We want to find the biaxial strain in the (10-10) plane at which CaSb2O6 (P-31m) has a volume per atom of 13.58 Å³, with a tolerance of 0.02 Å³. To do this, we run PBEsol calculations in VASP 6.6.1 at several settings. Keep in mind that the search is limited to the settings 0, +0.8, +1.6 and +2.4 %, because runs can only be carried out at these.

At 0 %, the starting point, the calculation yields 13.43 Å³. The result so far is too low. Since stretching a crystal usually gives it more volume, the next setting should lie on the side that corrects this, so we ran +1.6 %, which gave 13.71 Å³. The last two runs define a straight line, and it meets the target at about +0.86 %. Since +0.8 % is the nearest setting we can use, we run there and find 13.57 Å³. That is close enough to the target of 13.58 Å³, and no further runs were needed. In total the search took three runs.